This section asks which strain along [001] under uniaxial stress gives PdPtTe2 (Pmmm) a Fermi velocity of 4.874 ×10⁵ m/s, within 0.090 ×10⁵ m/s, and answers it with PBEsol calculations in VASP. Calculations can be done at -1.5, 0, +1.5 and +3 % and at no other setting.

The search begins at 0 %, with a result of 5.535 ×10⁵ m/s. With the value too high and the direction unknown after one run, the next run is at +1.5 %. It yields 4.845 ×10⁵ m/s. This agrees with 4.874 ×10⁵ m/s to within the tolerance, and the search is complete. An interpolation between runs puts the exact value of 4.874 ×10⁵ m/s at about +1.44 %.